Among 11 crystals that contain germanium, we look for a formation energy of -2.046 eV/atom within 0.080 eV/atom, computing each candidate with PBEsol in VASP 6.6.1.

For each candidate, the volume per atom is known from earlier calculations. The table lists these values.

\begin{tabular}{lrr}
\hline
candidate & structure & volume per atom (Å³) \\
\hline
Zr4PdPt3Ge4 & P-43m & 19.13 \\
Ni4Ir4Si5Ge3 & Pm & 13.59 \\
Si7Ge2Sn & R3m & 21.81 \\
MgZnGe2O6 & C2/c & 11.06 \\
Li4InAgGe2 & R-3m & 15.58 \\
Sr6GeSnO2 & Imm2 & 25.84 \\
ZrSi4Ge4SnC2 & Pmm2 & 18.74 \\
SiGe2SnO8 & Imm2 & 9.71 \\
Cd2GeSnAs4 & Aem2 & 26.72 \\
MgAg2GeTeS3 & Cc & 23.42 \\
Sr2RuGeO6 & I4/m & 11.56 \\
\hline
\end{tabular}

Earlier results for crystals that contain germanium show that those with a larger volume per atom mostly have a higher formation energy. This guides the choice of the next candidate. The search opens with Cd2GeSnAs4. Its formation energy is -0.033 eV/atom. Too high. Next comes Ni4Ir4Si5Ge3, with a smaller volume per atom of 13.59 Å³. We obtain -0.551 eV/atom. The result lies above the target. We move to a smaller volume per atom and choose SiGe2SnO8 (9.71 Å³), which yields -1.980 eV/atom. The value meets the target of -2.046 eV/atom within the tolerance, so this crystal is the one we want.